To find a crystal with a shear modulus of 44 GPa, within 2 GPa, among 12 crystals of two elements, we calculate the shear modulus of the candidates one by one, with PET-OMat-S in UPET. The table below gives the volume per atom of the candidates, as found in earlier calculations.

| candidate | volume per atom (Å³) |
|---|---|
| CrFe2 (Fmmm) | 11.4 |
| AlNi (P4/mmm) | 12.0 |
| AgAu (P4/mmm) | 17.8 |
| Na3In (Fm-3m) | 30.2 |
| Cd4Co3 (C2/m) | 17.1 |
| MnW (P4/mmm) | 13.5 |
| NiAu4 (Im-3m) | 19.5 |
| CdSe (wurtzite) | 29.9 |
| Al2Ni (antifluorite) | 15.2 |
| La2Mg17 (R-3m) | 24.8 |
| Si3Ge (P-4m2) | 21.1 |
| Fe3Co7 (P3m1) | 10.8 |

For crystals of two elements, earlier results suggest that where the volume per atom is larger, the shear modulus is mostly lower. That points us toward the next candidate. For Cd4Co3, the first candidate, the shear modulus is 24 GPa. The value falls short, so we go to CrFe2, whose volume per atom of 11.4 Å³ is smaller. We obtain 95 GPa. The straight line through the two most recent results meets the target at a volume per atom near 15.5 Å³. So Al2Ni is next, at 15.2 Å³, and it gives 37 GPa. From a linear estimate based on the last two results, the target lies at a volume per atom of about 14.7 Å³. The nearest remaining candidate, MnW with 13.5 Å³, gives 44 GPa. So this is the crystal in question, and no further candidates need to be checked.